### Biaxial strain in the (0001) plane as a control parameter for the volume per atom of HfWN2 (P-6)

The aim here is to find the biaxial strain in the (0001) plane at which the volume per atom of HfWN2 (P-6) equals 11.88 Å³ to within 0.03 Å³. The calculations use PET-MAD-S 1.6 as implemented in UPET. Calculations are available only at 0, +0.75, +1.5 and +2.25 %.

The first run, at +1.5 %, gives 11.81 Å³.

So far the value is too low. It is known that stretching a crystal usually gives it more volume. The next run accordingly used +2.25 % and obtained 11.94 Å³.

Between +1.5 % and +2.25 % no further setting is available, and neither of their results lies within the tolerance of the target value. The target, 11.88 Å³, would be reached at about +1.90 % on a straight line between them. The closest result is that of +2.25 %, 11.94 Å³.